Our question is this: which biaxial strain in its plane brings the film height of ZrTe2 (single layer) to 3.621 Å, to within 0.010 Å? To find out, we run calculations with PBEsol in SIESTA 5.4.2. The available settings are 0, +1.5, +3 and +6 %, and runs can only be done at these values.

Our first run is at +1.5 %. It gives 3.560 Å. Since the value is too low and we do not yet know which way to go, we add a run at +6 %, which gives 3.393 Å.

A straight line through the last two runs reaches the target at about -0.1 %. The nearest setting available is 0 %, and it gives 3.624 Å. We have hit the target of 3.621 Å closely enough, so no more runs are needed. In total the search took three runs.